Determination of the share of Al replaced by In that sets the mean nearest-neighbour distance of Al6SbAs3P2 (Cm)

This search looks for the share of Al replaced by In that gives Al6SbAs3P2 (Cm) a mean nearest-neighbour distance of 2.433 Å, allowing 0.005 Å. All runs are done in UPET with PET-MAD-S 1.6. Runs are possible only at the following settings: 0, 16.7, 66.7, 83.3 and 100 %.

A first calculation at 66.7 % gives 2.494 Å. The result exceeds the target, and one run gives no direction. The second run, at 16.7 %, yields 2.448 Å. A straight line through the two latest results gives about 0 %. The nearest setting that can be used is 0 %. It gives 2.435 Å. This meets the target of 2.433 Å within the tolerance, and the search is complete after three runs.